**Finding the biaxial strain in the (100) plane that gives LiSc2Ga2 (P4/mbm) a wanted volume per atom**

The task in this entry is to find the biaxial strain in the (100) plane at which the volume per atom of LiSc2Ga2 (P4/mbm) comes to 18.7 Å³, with a tolerance of 0.1 Å³. I use r2SCAN in VASP 6.6.1. I can only run calculations at the following settings: -2.4, -1.2, 0, +1.2 and +2.4 %.

A first calculation at 0 % yields 19.2 Å³.

So far the result is too high. It is known that stretching a crystal usually gives it more volume. This points me to -2.4 %, and that run gives 18.7 Å³.

The result falls inside the tolerance, and I stop the search at this point.